Goal: among 13 crystals that contain lead, find one with a volume per atom of 17.591 Å³ (tolerance 1.000 Å³). Each candidate is calculated separately in VASP 6.6.1 at the HSE06 level.

For each candidate the table gives the mean atomic mass, which is known beforehand.

```
candidate     structure  mean atomic mass (u)
Nb6AlPb            Pm-3                  99.0
CdPbO3              R-3                  73.5
BaSrPb4            P2/m                 175.6
YPb3         Cu3Au type                 177.6
Sn2PbSe3          P-3m1                 113.6
CsPbIBr2         Pmn2_1                 125.4
HgPbSeS            P3m1                 129.7
SrPb2         CdI2 type                 167.3
PbSe        zinc blende                 143.1
SnPbTeSe             Pm                 133.1
MgHg2PbTe4          R3m                 142.9
SiPbO4            F-43m                  49.9
ZrPb2O4          I4/mmm                  81.4
```

Among crystals that contain lead, a higher mean atomic mass mostly goes with a larger volume per atom, according to earlier results. The choice follows this.

Starting with SrPb2, the volume per atom comes out at 35.131 Å³. To bring the value down, ZrPb2O4 is chosen (mean atomic mass 81.4 u, lower). Result: 15.655 Å³. A straight line through the last two results puts the target at a mean atomic mass of about 89.9 u. Nearest among those left is Nb6AlPb (99.0 u), which gives 17.985 Å³. Match found. The search ends with this crystal.